# Finding the biaxial strain in the (0001) plane at which MnN (wurtzite) reaches a target Fermi velocity

At which biaxial strain in the (0001) plane does the Fermi velocity of MnN (wurtzite) reach 2.90 ×10⁵ m/s, within 0.01 ×10⁵ m/s? We answer this with PBEsol calculations in VASP. The choice is limited to -1, 0, +1 and +2 %. A run at a setting in between is not possible.

The first run, at +1 %, gives 2.87 ×10⁵ m/s. Too low. With only one point, the direction is unclear. A run at −1 % gives 2.62 ×10⁵ m/s. The result moved further from the target. A run on the other side, at +2 %, gives 2.91 ×10⁵ m/s. This is close enough to 2.90 ×10⁵ m/s. The search ends after three runs. To hit 2.90 ×10⁵ m/s exactly, the setting would be about +1.75 %, interpolated between the runs.

Each run is shown below, in the order in which it was made.

| strain (%) | mean Fermi velocity (×10⁵ m/s) |
|---|---|
| 1 | 2.87 |
| −1 | 2.62 |
| 2 | 2.91 |